### Required biaxial strain in the (0001) plane for a given volume per atom of Mn3Ni2PtSb3 (P3m1)

This memo records a search for the biaxial strain in the (0001) plane at which Mn3Ni2PtSb3 (P3m1) reaches a volume per atom of 17.22 Å³, give or take 0.03 Å³. All runs use PBEsol in the unnamed plane-wave code. The settings open to me are -3, -2, -1 and 0 %. Nothing in between can be run.

A first calculation at 0 % yields 17.38 Å³. Status: the value is too high. From physics, stretching a crystal usually gives it more volume. I therefore ran −1 % next, which returned 17.21 Å³. The run at −1 % gives 17.21 Å³ and meets the target. In total I needed two runs. If I interpolate between the runs, 17.22 Å³ itself would fall at about −0.94 %.